For Zr2HfTiSe8 (R3m) we seek the pressure that brings its mean nearest-neighbour distance to 2.6003 Å, allowing a tolerance of 0.0020 Å. The calculations are run with PBEsol in VASP 6.6.1. Runs are available at 0, 2, 4 and 6 GPa only, so the answer must be sought among these settings.

We begin at 0 GPa and obtain 2.6338 Å. Our value is too high at this stage. Since pressure usually brings the atoms closer together, the next setting to try is 2 GPa, and it gives 2.6211 Å.

The straight line through the last pair of points crosses the target at about 5.3 GPa, so the next run is at 6 GPa, the nearest setting. It yields 2.5997 Å. The value is now close enough to 2.6003 Å, and no further runs are needed.